The task is to find which of 14 films that contain strontium has a work function of 4.3 eV, within 0.1 eV. We calculate the work function for one candidate at a time with PBEsol in GPAW.

For each candidate, the mean nearest-neighbour distance is known from previous calculations:

<table>
<tr><th>candidate</th><th>crystal structure</th><th>film</th><th>mean nearest-neighbour distance (Å)</th></tr>
<tr><td>SrCo2As2(101)</td><td>I4/mmm</td><td>11.1 Å</td><td>2.43</td></tr>
<tr><td>Ba3Sr2Si5(001)</td><td>–</td><td>10 Å, Sr at the surface</td><td>2.86</td></tr>
<tr><td>Sr5Si8Pb2(001)</td><td>–</td><td>8 Å, Pb at the surface</td><td>2.68</td></tr>
<tr><td>SrCu2O3(100)</td><td>Pmmn</td><td>3.9 Å</td><td>1.94</td></tr>
<tr><td>SrCo2P2(101)</td><td>I4/mmm</td><td>10.6 Å</td><td>2.34</td></tr>
<tr><td>SrScSi4(100)</td><td>I-4m2</td><td>8.4 Å</td><td>2.52</td></tr>
<tr><td>SrPd2P2(100)</td><td>I4/mmm</td><td>6.3 Å</td><td>2.48</td></tr>
<tr><td>SrPd2Ge2(100)</td><td>I4/mmm</td><td>4.4 Å</td><td>2.57</td></tr>
<tr><td>SrCaCdPt2(010)</td><td>Imm2</td><td>11.7 Å</td><td>2.77</td></tr>
<tr><td>Sr2Ge(010)</td><td>Pnma</td><td>10.2 Å</td><td>3.11</td></tr>
<tr><td>SrB6(110)</td><td>Pm-3m</td><td>14.8 Å</td><td>1.88</td></tr>
<tr><td>SrBi3(111)</td><td>Cu3Au type</td><td>8.6 Å</td><td>3.44</td></tr>
<tr><td>SrCu2As2(100)</td><td>I4/mmm</td><td>8.3 Å</td><td>2.52</td></tr>
<tr><td>SrHf5(110)</td><td>P2/m</td><td>5.6 Å</td><td>2.90</td></tr>
</table>

We can use a trend from earlier results here. For films that contain strontium, those with a larger mean nearest-neighbour distance mostly have a smaller work function.

The search begins with SrCaCdPt2(010). Its work function is 3.3 eV. Since the result is too low, the next candidate should have a smaller mean nearest-neighbour distance. We take SrCu2O3(100) (1.94 Å) and get 4.5 eV. We are above the target. The next crystal, SrCo2P2(101), has a larger mean nearest-neighbour distance (2.34 Å) and gives 4.5 eV. The value is above the target, so we go to a larger mean nearest-neighbour distance. SrPd2P2(100), with 2.48 Å, gives 3.8 eV. Drawing a straight line through the last two points, we expect the target near a mean nearest-neighbour distance of 2.38 Å. We pick SrCo2As2(101) (2.43 Å), the nearest remaining, and get 4.3 eV. Its value is close enough to 4.3 eV, which makes it the crystal we wanted. The search took five runs.